We search for the pressure at which the band gap of HfWO5 (Pmn2_1) equals 0.868 eV within 0.010 eV, using RPBE in GPAW. The geometries are those obtained by relaxing each crystal with PBE. Runs can only be done at 0, 2.5, 5 and 10 GPa. Nothing in between is available.

At 0 GPa, the first calculation yields 0.950 eV. With the first run at an extreme setting giving too high a value, there was only one way to go, and 5 GPa was run next, giving 0.805 eV. A straight line through the two latest runs crosses the target at about 2.8 GPa. The run at 2.5 GPa, nearest to this, gives 0.868 eV. The target of 0.868 eV is met within the tolerance, and the search finishes after three runs.

All runs from this section appear below in the order of calculation.

| pressure (GPa) | band gap (eV) |
|---|---|
| 0 | 0.950 |
| 5 | 0.805 |
| 2.5 | 0.868 |